**Finding the biaxial strain in the (0001) plane that gives Si3N4 (P31c) the wanted effective hole mass**

So, for Si3N4 (P31c), we're looking for the biaxial strain in the (0001) plane where the effective hole mass comes out at 1.510 mₑ, within 0.006 mₑ. Each run is a PBEsol calculation in GPAW. Our options for the calculation are -2.25, -1.5, -0.75 and 0 %. Any answer has to be one of these.

Our first run is at 0 %, and it returns 1.380 mₑ. Because the first run used an extreme setting and undershot, every remaining candidate lies on the same side. Next up is -0.75 %, and it comes out at 1.425 mₑ. Put a straight line through the last two results and it crosses the target around -2.17 %. The closest setting on offer is -2.25 %, which gives 1.507 mₑ. Close enough to 1.510 mₑ, and the search ends after three runs.

All the runs just described are collected below, in the order they were carried out.

| strain (%) | hole mass (mₑ) |
|---|---|
| 0 | 1.380 |
| -0.75 | 1.425 |
| -2.25 | 1.507 |